The task is to find, among 15 crystals that contain lithium, a crystal whose minimum direct gap is 3.52 eV to within 0.30 eV. Each candidate is calculated in turn with HSE06, using VASP.

Before starting, we gather the volume per atom of each candidate from earlier calculations in the following table.

```
candidate	volume per atom (Å³)
LiTaO3 (cubic perovskite)	12.083
Li2AgPSe4 (I-42m)	23.331
Li2HgSiSe4 (I-42m)	23.967
Li4IN (R-3m)	15.395
LiVO3 (R-3)	9.686
Li2HfF6 (P-31m)	10.998
LiPbBr3 (cubic perovskite)	41.236
LiAsSe2 (R3m)	20.887
LiGaHg2Te4 (I-4)	32.321
Li3PO4 (I-42m)	9.595
RbLiS (P4/nmm)	23.611
Li8SiSnO8 (Amm2)	9.705
Li3NbO4 (I-43m)	9.210
Li2AlGaSe4 (I-4)	23.280
Li6NCl3 (P-3m1)	14.104
```

For crystals that contain lithium, earlier results suggest that a larger volume per atom mostly goes with a smaller minimum direct gap. This trend helps us decide which candidate to try next.

We begin the search with LiGaHg2Te4, obtaining a minimum direct gap of 1.21 eV. That falls short of the target, so we move to Li2AgPSe4, which has a smaller volume per atom of 23.331 Å³. The calculation gives 2.74 eV. From the last two results, a linear estimate gives a volume per atom of roughly 18.748 Å³. Among the candidates left, LiAsSe2 is nearest with 20.887 Å³. The result is 1.72 eV. The rule of thumb fails for LiAsSe2, whose result lies further from the target than before. The volume per atom alone does not settle the matter, and we carry on. Since we are below the target, the next candidate should have a smaller volume per atom. We choose Li6NCl3, whose volume per atom is 14.104 Å³, and get 3.34 eV. This crystal is therefore the one we were looking for, and the search ends here.